Picking out one of the crystals that contain tin with a given effective electron mass

We have 9 crystals that contain tin and want the one whose effective electron mass is 0.255 mₑ, within 0.020 mₑ. Each candidate gets its own PBE+U calculation in VASP, one after another. The earlier calculations give us the band gap of every candidate, as the table shows:

```
candidate                  band gap (eV)
TiSi2SnO8 (Pm)                     1.842
ZrTiSn2O6 (Fm-3m)                  1.810
BaAl2SnO6 (R32)                    0.308
HfSnO3 (cubic perovskite)          1.796
Sr3Ti2SnO9 (P4/mmm)                2.315
Ba3Ti2SnO9 (P4/mmm)                1.996
BaSrTiSnO6 (F-43m)                 2.738
Sr2TiSnO6 (Fm-3m)                  2.975
TiSiSn2O8 (I-4m2)                  1.870
```

We lean on earlier results for crystals that contain tin here, which show that those with a larger band gap mostly also have a larger effective electron mass. First up is TiSiSn2O8, which gives 0.383 mₑ. The value lies above the target. A crystal with a smaller band gap should help, so HfSnO3 (1.796 eV) is next, giving 0.252 mₑ. So this is the crystal we were looking for.